TaNb5C2N4 (C2/m): setting the volume per atom by biaxial strain in the (010) plane

The question is which biaxial strain in the (010) plane brings the volume per atom of TaNb5C2N4 (C2/m) to 10.70 Å³, within 0.02 Å³. Calculations with r2SCAN in VASP 6.6.1 answer it. Runs are possible only at -1.6, -0.8, 0, +0.8 and +1.6 %.

Run one is at 0 %. It gives 10.93 Å³. The value so far is too high. It is known that stretching a crystal usually gives it more volume. This points to -1.6 %. The run there gave 10.71 Å³. This is within the tolerance. The search ends.